Finding a crystal with a target longitudinal speed of sound among crystals of four elements

Which of 16 crystals of four elements has a longitudinal speed of sound of 3.508 km/s, within 0.200 km/s? We answer this by calculating the longitudinal speed of sound with SevenNet-0 in SevenNet, one candidate after the other.

Each candidate's mean atomic mass is known in advance. The values are:

```
candidate            mean atomic mass (u)
Mg3Zn2CdO6 (Pm)                      34.3
Ag6SbAsO8 (P23)                      60.7
Sn2Te2SeS (C2/m)                    100.6
LiZnPO4 (Pnma)                       23.9
TiNbRuMo (F-43m)                     84.4
Sn4TeSeS2 (P2/m)                     93.2
TiTa4WC6 (C2/m)                      85.6
Al2Ga4Sb3P3 (P-4m2)                  65.9
Ge3SnPb3C (Cm)                      121.3
ScTiAl2O6 (R3)                       24.3
NaCoCuS2 (P3m1)                      41.9
Mg4SiSnO8 (C2/m)                     26.6
Hf2Nb2CrN5 (R3m)                     66.5
Ga5SbP2N2 (R3m)                      56.0
Zr3Ni2PdSi3 (P3m1)                   64.6
Sr2ZrTaO6 (P4/mmm)                   54.3
```

In earlier results for crystals of four elements, the longitudinal speed of sound has mostly been lower where the mean atomic mass is higher, so the mean atomic mass serves as a guide for picking candidates. The first candidate is Mg3Zn2CdO6, and its longitudinal speed of sound comes out as 6.140 km/s. The target lies below this result, so the search continues with TiNbRuMo, which has a higher mean atomic mass of 84.4 u. It yields 5.354 km/s. Too high, so we choose a higher mean atomic mass. The next candidate is Ge3SnPb3C (121.3 u), which gives 2.812 km/s. From a straight line through the last two points, the target should lie near a mean atomic mass of 111.2 u. Among the remaining candidates, Sn2Te2SeS (100.6 u) is closest, and it yields 2.413 km/s. Here the rule of thumb fails: the result for Sn2Te2SeS lies further from the target. The mean atomic mass is only part of the picture, and the search continues. Since the value is too low, we pick TiTa4WC6, whose mean atomic mass is lower at 85.6 u. The calculation gives 5.879 km/s. The linear estimate from the last two results is a mean atomic mass of about 95.9 u. We take Sn4TeSeS2, the nearest candidate left with 93.2 u, and obtain 3.477 km/s. The result for Sn4TeSeS2, 3.477 km/s, lies within the tolerance, so we stop here. It took six runs to reach 3.508 km/s.